In this example we ask which of 8 crystals of space group I-42m that contain arsenic has a band gap of 1.9 eV, within 0.1 eV. The band gap is calculated for one candidate at a time, using mBJ in VASP. The geometry of each crystal was fixed in advance by a relaxation with r2SCAN. To guide the search we use the mean atomic mass, which is known for each candidate and shown in the following table.

| candidate | mean atomic mass (u) |
|---|---|
| Al4As3P | 45 |
| In4AsP3 | 78 |
| In4AsPN2 | 74 |
| BeAl2SiAs4 | 49 |
| In4As3P | 89 |
| Al4AsP3 | 34 |
| MgZnSn2As4 | 78 |
| Ga4As3P | 67 |

To choose among the candidates, we can draw on earlier results for crystals of space group I-42m that contain arsenic. In these, crystals with a higher mean atomic mass mostly have a smaller band gap.

Our starting candidate is Al4As3P, whose band gap is found to be 2.1 eV. We are above the target, so we look for a higher mean atomic mass. The choice falls on BeAl2SiAs4, with 49 u, which gives 1.9 eV. This is the crystal we were looking for, and the search ends here after two runs.